**Choosing the pressure that gives Mg (hcp) a wanted maximum zone-centre phonon frequency without LO shift**

At which pressure does the maximum zone-centre phonon frequency without LO shift of Mg (hcp) come to 289.24 cm⁻¹, within 4.00 cm⁻¹? This is answered with calculations in LAMMPS 22 Jul 2025, using MEAM. The only settings that can be computed are 0, 2, 4 and 8 GPa.

We begin with a run at 8 GPa. This gives 324.01 cm⁻¹. With the starting setting at the edge of what is available and its result above the target, the search can only proceed in one direction. It moves to 2 GPa, where the calculation returns 271.33 cm⁻¹.

A linear estimate from the last two runs puts the target near 4.0 GPa. The closest setting that can be used is 4 GPa. The run there gives 291.25 cm⁻¹. This is within the tolerance of the target. The search stops here.

The table below lists all runs described above, in the order in which they were made.

| pressure (GPa) | max. phonon at Γ, no LO shift (cm⁻¹) |
|---|---|
| 8 | 324.01 |
| 2 | 271.33 |
| 4 | 291.25 |